**Which of the crystals of space group P4/mmm that contain oxygen reaches a target density of states near the Fermi level**

Among 15 crystals of space group P4/mmm that contain oxygen, we look for one with a density of states near the Fermi level of 0.78 states/eV per atom, within 0.03 states/eV per atom, calculating each candidate separately with PBEsol in VASP 6.6.1. The volume per atom of each candidate is known from earlier calculations and is listed below.

| candidate | volume per atom (Å³) |
|---|---|
| TcWO6 | 13.358 |
| CaCrO2 | 11.694 |
| Rb2Sn2O5 | 16.218 |
| La2ScTiO6 | 12.505 |
| SrGaCO2 | 12.724 |
| BaVSO2 | 14.983 |
| Sr2VCoO6 | 10.941 |
| SrLiO2 | 13.038 |
| Ba2RuPbO6 | 14.649 |
| BaCaTa2O6 | 13.082 |
| NaLaPb2O6 | 14.943 |
| Sr2TiRuO6 | 11.814 |
| SrAuO2 | 14.851 |
| BaNb2PbO6 | 13.378 |
| Sr2MnNiO6 | 10.775 |

Earlier results for crystals of space group P4/mmm that contain oxygen show that those with a larger volume per atom mostly have a lower density of states near the Fermi level. This guides the choice of candidates.

The first candidate is Sr2TiRuO6, and its density of states near the Fermi level comes out as 0.35 states/eV per atom. Since the value is too low, we turn to Sr2MnNiO6, with a smaller volume per atom of 10.775 Å³. The result is 0.78 states/eV per atom. With this result, the search has found its crystal after two runs.